At which strain along [001] under uniaxial stress does In4As3P (P-43m) reach a volume per atom of 27.57 Å³, within 0.01 Å³? We settle this with PBEsol calculations done in VASP 6.6.1. The calculations can be done at 0, +0.75, +1.5 and +2.25 % and at no other settings.

Our first calculation was done at 0 %. It gives 27.52 Å³. Our current value was too low. Physics helps here: stretching a crystal usually gives it more volume. That fixes the side of the next setting, +0.75 %, and the run there gave 27.57 Å³. This result is inside the tolerance, so the search is complete.